Goal: among 13 films that contain nitrogen, find one whose density of states near the Fermi level is 0.536 states/eV per atom within 0.020 states/eV per atom. Method: LDA calculations in VASP 6.6.1, one candidate after another.

From earlier calculations, the mean nearest-neighbour distance of every candidate is already known:

```json
[
  {"candidate": "ThN(001)", "crystal structure": "rock salt", "film": "12.8 Å", "mean nearest-neighbour distance (Å)": 2.48},
  {"candidate": "HfTiN2(110)", "crystal structure": "P4/mmm", "film": "8.7 Å", "mean nearest-neighbour distance (Å)": 2.07},
  {"candidate": "MoN(11-20)", "crystal structure": "P6_3/mmc", "film": "7.1 Å", "mean nearest-neighbour distance (Å)": 2.08},
  {"candidate": "Nb2GaN3(11-20)", "crystal structure": "–", "film": "9 Å, Ga at the surface", "mean nearest-neighbour distance (Å)": 2.09},
  {"candidate": "TiN(001)", "crystal structure": "rock salt", "film": "4.2 Å", "mean nearest-neighbour distance (Å)": 2.02},
  {"candidate": "VN(110)", "crystal structure": "zinc blende", "film": "10.8 Å", "mean nearest-neighbour distance (Å)": 1.84},
  {"candidate": "TiMoN2(10-10)", "crystal structure": "P-3m1", "film": "7.3 Å", "mean nearest-neighbour distance (Å)": 2.06},
  {"candidate": "ZrN(110)", "crystal structure": "rock salt", "film": "9.6 Å", "mean nearest-neighbour distance (Å)": 2.19},
  {"candidate": "Ta2NbCN2(010)", "crystal structure": "Amm2", "film": "18.2 Å", "mean nearest-neighbour distance (Å)": 2.06},
  {"candidate": "HfNbN2(11-20)", "crystal structure": "P-3m1", "film": "4.5 Å", "mean nearest-neighbour distance (Å)": 2.04},
  {"candidate": "Hf2CN(10-10)", "crystal structure": "P-3m1", "film": "10.9 Å", "mean nearest-neighbour distance (Å)": 2.21},
  {"candidate": "Ti3MoN2(100)", "crystal structure": "Imm2", "film": "8.2 Å", "mean nearest-neighbour distance (Å)": 2.00},
  {"candidate": "WMoN2(100)", "crystal structure": "Pnnm", "film": "7.3 Å", "mean nearest-neighbour distance (Å)": 2.09}
]
```

For films that contain nitrogen, earlier results give a useful rule: when the mean nearest-neighbour distance is larger, the density of states near the Fermi level is mostly lower. The choice below follows this rule. First, ZrN(110) is calculated. The result is a density of states near the Fermi level of 0.354 states/eV per atom. The value is short of the target, so a crystal with a smaller mean nearest-neighbour distance comes next. For TiN(001), with 2.02 Å, the result is 0.524 states/eV per atom. This crystal meets the target of 0.536 states/eV per atom within the tolerance. The search ends here, after two runs.